Among 14 crystals of space group R3m, one with a density of 9.89 g/cm³ (tolerance 0.20 g/cm³) is wanted. Candidates are calculated singly with PET-OMat-S in UPET.

The table below lists the known mean atomic mass for every candidate.

| candidate | mean atomic mass (u) |
|---|---|
| AlCuIN | 58 |
| Al2B3Sb5 | 70 |
| Co7W3Mo3 | 96 |
| CuAgPdSn | 99 |
| CoRu3Mo3 | 93 |
| SrZrPI | 84 |
| Y2Sc4AlN7 | 34 |
| ZrTa2Nb2N5 | 71 |
| Sr3VMnO8 | 38 |
| Cu3TeS3Cl | 56 |
| TiNbWC2 | 70 |
| AlBSb2 | 70 |
| Al2Ga3BiAs4 | 77 |
| Cu2IBr | 83 |

In earlier results for crystals of space group R3m, the density is mostly higher where the mean atomic mass is higher. The search relies on this within these crystals.

The search begins with Cu2IBr, whose density is 5.41 g/cm³. The value falls short. CuAgPdSn, with a higher mean atomic mass of 99 u, is tried next and gives 9.81 g/cm³. This is the crystal the search was looking for.